For Li5AgCl6 (C2/m), a density of 3.088 g/cm³ is wanted, within 0.007 g/cm³. The biaxial strain in the (010) plane that gives it is found from LDA calculations in VASP 6.6.1. Only the settings -2, -1, 0, +1 and +2 % are available for runs.

At -1 %, a first value of 3.072 g/cm³ is obtained. The present value is too low. The side to search is set by a known relation: stretching a crystal usually lowers its density. Accordingly -2 % is used. It yields 3.106 g/cm³. The target of 3.088 g/cm³ is bracketed by -2 % and -1 %. These settings are neighbours, so nothing lies between them. Neither result is within the tolerance. -1 % gives the closest value, 3.072 g/cm³. The estimate from a straight line between the two is about -1.5 %.